A chosen basal-plane lattice thermal conductivity at 300 K sought among crystals of space group P3m1

For 9 crystals of space group P3m1, the aim was to find one with a basal-plane lattice thermal conductivity at 300 K of 57.11 W/(m K), within 2.00 W/(m K). The basal-plane lattice thermal conductivity at 300 K was obtained one candidate at a time, with PBEsol in the unnamed code.

For each candidate, the mean atomic mass, which was known beforehand, is given in the following table.

```json
[
  {"candidate": "GaIn5N6", "mean atomic mass (u)": 61},
  {"candidate": "GaIn3N4", "mean atomic mass (u)": 59},
  {"candidate": "SiGe2Pb3", "mean atomic mass (u)": 132},
  {"candidate": "SiGe2C3", "mean atomic mass (u)": 35},
  {"candidate": "SiGe2Sn3", "mean atomic mass (u)": 88},
  {"candidate": "GaIn5As6", "mean atomic mass (u)": 91},
  {"candidate": "GaIn5Sb6", "mean atomic mass (u)": 115},
  {"candidate": "GaIn5P6", "mean atomic mass (u)": 69},
  {"candidate": "GaIn3As4", "mean atomic mass (u)": 89}
]
```

For crystals of space group P3m1, a higher mean atomic mass has been found in earlier results to go mostly with a lower basal-plane lattice thermal conductivity at 300 K. The choice was guided by this. The search was started with GaIn5As6, which gave 14.40 W/(m K). Too low a result was obtained, and the next candidate, GaIn5P6, was picked for its lower mean atomic mass of 69 u. Its result is 37.38 W/(m K). The last two results, joined by a straight line, reach the target at a mean atomic mass of about 50 u. The candidate nearest to this, GaIn3N4 (59 u), gave 63.32 W/(m K). A straight line through the last two results puts the target at a mean atomic mass of about 61 u. Of the candidates left, GaIn5N6 comes nearest (61 u), and it gave 58.44 W/(m K). This crystal is therefore the one that was looked for, and the search was ended there.